A target Debye temperature among crystals that contain gallium

Here we have 15 crystals that contain gallium, and we want the one whose Debye temperature is 494.2 K, give or take 10.0 K. The Debye temperature of each candidate gets calculated with MACE-MPA-0 in MACE 0.3.16, one after the other.

From earlier calculations we already know the mean nearest-neighbour distance of each candidate:

```
candidate      structure  mean nearest-neighbour distance (Å)
AlGa3Sb2P2          Amm2                                2.473
Ga3In5N8             P-4                                2.043
Al4Ga4As5PN2          Cm                                2.163
Y2ScGaO6              R3                                2.105
Al3GaPN3            P3m1                                1.982
ScGa4In3O12         C2/m                                2.009
GaAuAsCl      I2_12_12_1                                2.429
Sc2GaCo           P4/mmm                                2.770
GaAlSb2             Ima2                                2.684
Ga3BAs4            P-43m                                2.291
Ga3InO6               R3                                1.973
Ga5AsP3N             R3m                                2.267
AlGaPN                Cm                                2.071
Al2Ga5InAs8           Cm                                2.488
ScGa2InO6           Imm2                                2.000
```

Here is what guides the choice: among crystals that contain gallium, a larger mean nearest-neighbour distance mostly goes with a lower Debye temperature, going by earlier results.

Starting with ScGa2InO6, we get a Debye temperature of 525.6 K. That is too high, so a crystal with a larger mean nearest-neighbour distance comes next: AlGaPN, with a mean nearest-neighbour distance of 2.071 Å. It gives 468.0 K. From a straight line through the last two results, we'd want a mean nearest-neighbour distance around 2.039 Å. That points to Ga3In5N8 (2.043 Å), with a result of 412.3 K. So Ga3In5N8 is a step the wrong way, which tells us there's more to this than the mean nearest-neighbour distance. Since the result is too low, a candidate with a smaller mean nearest-neighbour distance was selected, namely ScGa4In3O12 (2.009 Å), which gives 500.1 K. So the search ends at ScGa4In3O12, with 500.1 K, after four runs.